Setting the lattice parameter a of GaAs (NiAs type) by means of the pressure

Calculations with GPAW 26.7.0 at the PBEsol level were used to find the pressure for which the lattice parameter a of GaAs (NiAs type) lies within 0.01 Å of 3.61 Å. I could run the calculations only at the following settings: 0, 4, 8 and 12 GPa.

The first run, at 12 GPa, gave 3.56 Å. It is known that pressure usually shortens the lattice parameters. Because the current value was too low, this pointed to 8 GPa as the next setting, and the run there gave 3.60 Å. This falls within the tolerance, and the search was complete.